**Crystals of space group P4/nmm: identification of a crystal with a specified Young's modulus**

One candidate at a time, SevenNet-l3i5 calculations in SevenNet are used to find which of 10 crystals of space group P4/nmm reaches a Young's modulus of 46.64 GPa, to within 10.00 GPa.

From earlier calculations, the volume per atom is available for every candidate. These values are tabulated below.

```
candidate   volume per atom (Å³)
MgGaN                     13.243
In2PF                     22.028
ZnAlFe2Co4                11.764
MnAlPb                    18.414
ReMoO6                    14.180
ZrHfN2                    11.975
BaSrHfTiO6                13.673
ZrTiC2                    11.730
NiIrGe                    13.480
SrSbP                     29.181
```

The selection was guided by earlier results for crystals of space group P4/nmm, according to which those with a larger volume per atom mostly have a lower Young's modulus.

First run, ZrHfN2: Young's modulus 312.90 GPa.

Since the result is too high, In2PF follows, its volume per atom being larger at 22.028 Å³. It gives 34.81 GPa.

The value falls short of the target. A smaller volume per atom is chosen, that of ReMoO6 (14.180 Å³), giving 183.19 GPa.

This is too high, so a crystal with a larger volume per atom is taken next: MnAlPb, with 18.414 Å³. It gives 74.00 GPa.

Result after four runs: the interval from 18.414 Å³ to 22.028 Å³ is indicated for the volume per atom, but no candidate left untried lies inside it. The nearest value was 34.81 GPa, found for In2PF. The search is recorded as ending without a match.